# Finding the strain along [0001] under uniaxial stress that gives SiC (R3m) a chosen uniaxial stress

Suppose we need the uniaxial stress of SiC (R3m) to be 3.931 GPa, within 0.900 GPa. We find the strain along [0001] under uniaxial stress that achieves this by calculating with PBEsol in the unnamed plane-wave code at one setting after another. The calculations can only be run at the following settings: -1.6, -0.8, +0.8 and +1.6 %.

We begin at -1.6 % and obtain -8.755 GPa. The result so far is too low. Since more stretching needs more tensile stress, the next setting should lie on the side that corrects this, so we ran -0.8 %, which gave -4.326 GPa. A straight line through the last two runs reaches the target at about +0.69 %. The nearest available setting is +0.8 %, which gives 4.211 GPa. This result meets the target within the tolerance, so we stopped the search at this point.